Task: among 11 crystals that contain oxygen, find one with a Debye temperature of 210 K, within 10 K. Method: MACE-MPA-0. Program: MACE. One candidate per run. Table: mean nearest-neighbour distance for each candidate, from earlier calculations.

| candidate | structure | mean nearest-neighbour distance (Å) |
|---|---|---|
| RbCa4AsO3 | P-6m2 | 2.3998 |
| CaRhSO2 | P4/mmm | 2.2443 |
| La2AlNiO6 | P4/mmm | 2.0703 |
| MgHfAl2O6 | P4/mmm | 1.9665 |
| LuTaO4 | Pc | 1.9686 |
| LiTa2AgO6 | R32 | 2.0515 |
| MgCd2CoO4 | Cm | 2.0565 |
| ZnAg2SnO4 | C2/m | 2.1080 |
| Cs4NaLi3Si2O8 | P1 | 2.0312 |
| SrLi8CdB4O12 | P2/m | 1.6552 |
| PdRh2O4 | spinel | 2.0777 |

Earlier results for crystals that contain oxygen show a trend. Those with a larger mean nearest-neighbour distance mostly have a lower Debye temperature. This guides the choice of candidates.

Cs4NaLi3Si2O8 is calculated first. The Debye temperature is 253 K. The result is too high. Next is a crystal with a larger mean nearest-neighbour distance: PdRh2O4, with 2.0777 Å. It gives 205 K. It meets the target of 210 K within the tolerance. The search stops after two runs.